The question was at which strain along [001] under uniaxial stress the band gap of RbKHgO2 (I4mm) reaches 2.501 eV, within 0.007 eV. I answered it with MS2 calculations in GPAW. These calculations start from structures that had already been relaxed with PBE. Runs are possible at -2.4, -1.2, 0, +1.2 and +2.4 % and at no setting in between.

The first run, at 0 %, gave 2.439 eV. Since the value was too low and a single run gives no direction, I tried +2.4 % next and got 2.356 eV. That went the wrong way, so I tried -1.2 %, on the other side. It gave 2.480 eV. Right direction, not far enough. Going on to -2.4 % gave 2.500 eV. Since that falls inside the tolerance, no further runs were needed. In total it took four runs.